The aim is to identify, among 13 crystals that contain zirconium, a crystal whose maximum zone-centre phonon frequency without LO shift is 408.9 cm⁻¹ within 20.0 cm⁻¹. Calculations with r2SCAN+rVV10 in the unnamed plane-wave code are performed on one candidate at a time. For each candidate the bulk modulus is known from prior calculations, as set out below.

| candidate | bulk modulus (GPa) |
|---|---|
| ZrS2 (CdI2 type) | 37.71 |
| Li2ZrWO6 (P4/m) | 151.00 |
| ZrPdS4 (P2/m) | 38.04 |
| ZrTiPb2O6 (P4mm) | 122.79 |
| CaZr2PbO6 (Cmmm) | 165.90 |
| Zr2SeS3 (P3m1) | 36.65 |
| SrCaZr2O6 (Cmmm) | 162.40 |
| ZrWTe2S2 (P-6m2) | 41.60 |
| Ba2ZrGeO6 (Amm2) | 129.87 |
| ZrMoS4 (P-6m2) | 48.81 |
| ZrPtSe4 (P2/m) | 35.44 |
| Mg2ZrTiO6 (P4/mmm) | 184.98 |
| ZrHf2TiS8 (P2/m) | 39.03 |

The choice of candidates rests on earlier findings for crystals that contain zirconium, according to which their bulk moduli and maximum zone-centre phonon frequencies without LO shift mostly increase together.

The search begins with Mg2ZrTiO6, for which the calculation gives 916.9 cm⁻¹. Because this value is above the target, the next calculation concerns ZrMoS4, whose bulk modulus is lower, at 48.81 GPa. It returns 431.0 cm⁻¹. A straight line through the last two results places the target at a bulk modulus of about 42.62 GPa. Among the remaining candidates, ZrWTe2S2 comes nearest, with 41.60 GPa, and gives 408.4 cm⁻¹. The result matches the target of 408.9 cm⁻¹, so this crystal is the one sought, found after three runs.